**Selecting from crystals that contain nitrogen by entropy at 298 K**

Question: which of 9 crystals that contain nitrogen has an entropy at 298 K of 15.2 J/(K·mol of atoms), within 0.3 J/(K·mol of atoms)? The entropy at 298 K is calculated one candidate at a time with PBEsol in Quantum ESPRESSO. Known mean atomic mass of each candidate:

| candidate | structure | mean atomic mass (u) |
|---|---|---|
| ZnGeN2 | R-3m | 41.51 |
| ScN | P6_3/mmc | 29.48 |
| ScB3N4 | P-43m | 16.68 |
| ScAlInN3 | P3m1 | 38.13 |
| Hf2TiN3 | I4/mmm | 74.48 |
| NbN | WC type | 53.46 |
| GaIn2N3 | P-3m1 | 56.90 |
| ScAlN2 | C2/m | 24.99 |
| ZrTiN2 | P4/mmm | 41.78 |

In earlier results for crystals that contain nitrogen, mean atomic mass and entropy at 298 K mostly rise together: a higher mean atomic mass goes with a higher entropy at 298 K. The next candidate is chosen on that basis. The search starts at ScAlN2, which gives an entropy at 298 K of 13.4 J/(K·mol of atoms). Below target. Next is ScN, with a higher mean atomic mass of 29.48 u: 15.0 J/(K·mol of atoms). That is within the tolerance around the target of 15.2 J/(K·mol of atoms), so this crystal is the answer. The search took two runs.